**Tuning PbS (rock salt) to a chosen energy above the undeformed crystal by varying the shear strain ε_xy**

Using the unnamed code with r2SCAN, we search for the shear strain ε_xy at which PbS (rock salt) has an energy above the undeformed crystal of 2.0 meV/atom, to within 0.1 meV/atom. Runs can be done at +0.29, +0.57, +0.86, +1.14, +1.43, +1.71 and +2 %, but not at any setting in between or beyond.

Our starting point is +0.86 %, which gives 0.5 meV/atom. The value we have is too low, and we know that the energy rises as the crystal is deformed further. That points us to +1.43 %. This run gives 1.4 meV/atom. We are getting closer but are not there yet. A run further on, at +1.71 %, gives 2.0 meV/atom. That meets the target of 2.0 meV/atom. The search is complete after three runs.